## The biaxial strain in its plane at which Ga2In2TeSe3 (single layer) reaches a set mean nearest-neighbour distance

Runs with MACE-MPA-0+D3(BJ) in MACE 0.3.16 are used to find the biaxial strain in its plane at which Ga2In2TeSe3 (single layer) reaches a mean nearest-neighbour distance of 2.5688 Å. A deviation of up to 0.0010 Å is accepted. Calculations are available only at 0, +0.75, +1.5 and +3 %.

At 0 %, the first run gives 2.5624 Å.

A result that is too low calls for a change of setting. The change is chosen because stretching a crystal usually moves its atoms apart. +0.75 % is taken next. It yields 2.5693 Å.

The tolerance is met. The search took two runs in total.

An exact value of 2.5688 Å corresponds to about +0.696 %, by interpolation between the runs.